To find the thickness of a film with (001) faces at which SbO2 (C2/c) has a work function of 6.58 eV (within 0.01 eV), I ran r2SCAN calculations in GPAW. We can run the calculations at 6.5, 9.1, 11.7 and 14.3 Å and at no other setting.

A first calculation at 11.7 Å returns 6.64 eV. The result lies above the target, so a second point is needed to find the direction. At 6.5 Å the value is 6.58 eV. That result is within the tolerance of the target, which ends the search.